Which of 13 crystals of space group P2_1/c has a band gap of 1.335 eV, within 0.200 eV? To answer this, mBJ calculations are run in VASP on one candidate after another. The geometries were taken from an earlier relaxation with PBEsol. The known values of the mean atomic mass for the candidates are collected in the following table.

<table>
<tr><th>candidate</th><th>mean atomic mass (u)</th></tr>
<tr><td>LiSb3O8</td><td>41.68</td></tr>
<tr><td>Sn2As2O7</td><td>45.39</td></tr>
<tr><td>PbPTe3</td><td>124.19</td></tr>
<tr><td>PbTe2O5</td><td>67.80</td></tr>
<tr><td>CsHSO4</td><td>32.85</td></tr>
<tr><td>Ni3P2O8</td><td>28.16</td></tr>
<tr><td>MgSc2ZrO6</td><td>30.14</td></tr>
<tr><td>CsHSeO4</td><td>39.55</td></tr>
<tr><td>Sn2P2O7</td><td>37.40</td></tr>
<tr><td>ZrHfO4</td><td>55.62</td></tr>
<tr><td>OsSbSe</td><td>130.32</td></tr>
<tr><td>HfSnO4</td><td>60.20</td></tr>
<tr><td>SiGeO4</td><td>27.45</td></tr>
</table>

Earlier results for crystals of space group P2_1/c indicate that a higher mean atomic mass mostly goes together with a smaller band gap. The choice of candidates was based on this. As a starting point, CsHSO4 is calculated, giving a band gap of 8.780 eV. Since the result lies above the target, the next candidate should have a higher mean atomic mass. This is OsSbSe, with 130.32 u, and its calculation gives 1.315 eV. Since this lies within the tolerance, the crystal in question is the one sought, and the search stops after two runs.